Which of the crystals of three elements meets a set Debye temperature

The aim was to find which of 11 crystals of three elements had a Debye temperature of 331.4 K, within 20.0 K. The Debye temperature was calculated for one candidate at a time with SevenNet-l3i5 in SevenNet.

Each candidate's mean nearest-neighbour distance, as obtained in earlier calculations, is given in the following table.

| candidate | structure | mean nearest-neighbour distance (Å) |
|---|---|---|
| MgGaIn2 | I-4m2 | 3.1447 |
| Fe2Pd3Pt3 | P4mm | 2.7243 |
| HfCoPt6 | P4/mmm | 2.7795 |
| LaAlO3 | cubic perovskite | 2.0633 |
| GeSnSe2 | P4/mmm | 2.9437 |
| Sc2InN3 | I4/mmm | 2.2377 |
| SrCa2As2 | P-3m1 | 3.0098 |
| Sc2ZnO4 | spinel | 2.0692 |
| CoRu3Mo2 | Cm | 2.6053 |
| TiTaAl4 | Amm2 | 2.7252 |
| GaAlSb2 | P4/mmm | 2.8731 |

For crystals of three elements, earlier results indicated that the Debye temperature was mostly lower when the mean nearest-neighbour distance was larger. Candidates were picked on that basis.

The first calculation, for Sc2InN3, returned 630.3 K. Too high. A larger mean nearest-neighbour distance was sought, and GaAlSb2, at 2.8731 Å, gave 216.8 K. A linear estimate from the last two results placed the target near a mean nearest-neighbour distance of 2.6970 Å. The closest candidate left was Fe2Pd3Pt3, at 2.7243 Å, which gave 301.1 K. Too low. A smaller mean nearest-neighbour distance was sought, and CoRu3Mo2, at 2.6053 Å, gave 317.5 K. The match was found here, after four runs.